For 11 crystals of space group C2/m, the volume per atom is calculated with SCAN in VASP, candidate by candidate, until one reaches 11.0 Å³ within 0.5 Å³.

The known mean atomic mass of the candidates is as follows.

```
candidate  mean atomic mass (u)
FeCo2Pt                      92
Sn2SO5                       44
LiCrO2                       23
FeCo2Ni                      58
Si5Ge                        36
YAl6GaN8                     27
Pb3Te2Se                    159
SiGe2                        58
Al13Os4                      65
ScAl6GaN8                    24
TiO                          32
```

In crystals of space group C2/m, the volume per atom is mostly larger when the mean atomic mass is higher, as earlier results show. The search uses this trend to pick candidates.

First calculated is SiGe2. Its volume per atom comes out as 21.8 Å³. Since the value is above the target, a crystal with a lower mean atomic mass is chosen next. This is LiCrO2, at 23 u, and it gives 8.7 Å³. The last two results define a straight line that meets the target at a mean atomic mass of about 29 u. The nearest remaining candidate, YAl6GaN8 at 27 u, yields 9.3 Å³. With the value too low, Si5Ge follows, with a higher mean atomic mass of 36 u. It yields 20.4 Å³. To lower the result, the search moves to a lower mean atomic mass, choosing TiO (32 u). Its result is 10.7 Å³. The result is close enough to the target, and the search stops at this crystal.